For 12 films that contain magnesium, the work function is not yet known. The crystal that reaches 5.044 eV, within 0.070 eV, is located by calculating the candidates successively with r2SCAN in VASP 6.6.1. For each of the candidates, the mean nearest-neighbour distance is already known from previous calculations and is shown below.

| candidate | crystal structure | film | mean nearest-neighbour distance (Å) |
|---|---|---|---|
| BaMg2(10-10) | P6_3/mmc | 11.4 Å | 3.3113 |
| MgSc2Ga2(100) | P4/mbm | 3.6 Å | 2.7662 |
| MgReN2(11-20) | P6_3/mmc | 5.8 Å | 2.0105 |
| LiMgPdSn(110) | F-43m | 9.1 Å | 2.7155 |
| MgGaAu2(10-10) | P6_3/mmc | 11.4 Å | 2.6387 |
| MgZn2CdO4(010) | Amm2 | 8.0 Å | 1.8450 |
| Mg2Cu3Si(10-10) | P6_3/mmc | 12.9 Å | 2.5344 |
| MgIr2Si(110) | Heusler | 8.4 Å | 2.5269 |
| MgZnCdO3(100) | P2_1/m | 11.0 Å | 2.0867 |
| Mg2Pb(10-10) | CdI2 type | 5.9 Å | 2.9577 |
| MgAl2AgAu2(11-20) | P-3m1 | 9.0 Å | 2.6860 |
| MgGeSb2(11-20) | P3m1 | 6.6 Å | 2.6516 |

The selection is guided by a trend found earlier for films that contain magnesium: those with a larger mean nearest-neighbour distance tend to have a smaller work function. The search begins with MgZnCdO3(100). Its work function is calculated to be 4.959 eV. A smaller mean nearest-neighbour distance is called for, as the last value was too low. For MgReN2(11-20), with a mean nearest-neighbour distance of 2.0105 Å, the calculation gives 4.399 eV. The outcome for MgReN2(11-20) departs from what the mean nearest-neighbour distance would suggest, moving away from the target. With this in mind, the search is continued. As the result falls short of the target, the next candidate should have a smaller mean nearest-neighbour distance. MgZn2CdO4(010), with 1.8450 Å, gives 5.077 eV. This value agrees with the target of 5.044 eV within the tolerance, so this crystal is the one sought.